We search 8 crystals that contain manganese for a maximum zone-centre phonon frequency without LO shift of 300 cm⁻¹ within 2 cm⁻¹, calculating each candidate separately with PET-OMat-S in UPET.

The following table lists the mean nearest-neighbour distance for each candidate, taken from earlier calculations.

```json
[
  {"candidate": "MnNiSb", "structure": "half-Heusler", "mean nearest-neighbour distance (Å)": 2.561},
  {"candidate": "MnCoNi6", "structure": "P4/mmm", "mean nearest-neighbour distance (Å)": 2.480},
  {"candidate": "Mn2FeNi", "structure": "P2/m", "mean nearest-neighbour distance (Å)": 2.498},
  {"candidate": "MnFeGe2", "structure": "P2_1", "mean nearest-neighbour distance (Å)": 2.392},
  {"candidate": "MnFe9PdPt", "structure": "Pm", "mean nearest-neighbour distance (Å)": 2.479},
  {"candidate": "MnCo3", "structure": "Pmmm", "mean nearest-neighbour distance (Å)": 2.471},
  {"candidate": "MnCoNi2B2", "structure": "Fmm2", "mean nearest-neighbour distance (Å)": 2.130},
  {"candidate": "MgMnAs2", "structure": "R3m", "mean nearest-neighbour distance (Å)": 2.432}
]
```

This trend holds for crystals that contain manganese in earlier results: as the mean nearest-neighbour distance gets larger, the maximum zone-centre phonon frequency without LO shift mostly gets lower. It guides which candidate comes next.

MnCoNi6 comes first and gives a maximum zone-centre phonon frequency without LO shift of 279 cm⁻¹. Since the value is too low, we move to a smaller mean nearest-neighbour distance and calculate MgMnAs2 (2.432 Å), which yields 273 cm⁻¹. Contrary to the rule of thumb, MgMnAs2 moves the result away from the target, so the mean nearest-neighbour distance does not tell the whole story. To raise the value, the next candidate is MnFeGe2, with a smaller mean nearest-neighbour distance of 2.392 Å. It gives 301 cm⁻¹. This crystal reaches the target of 300 cm⁻¹ within the tolerance, and the search stops.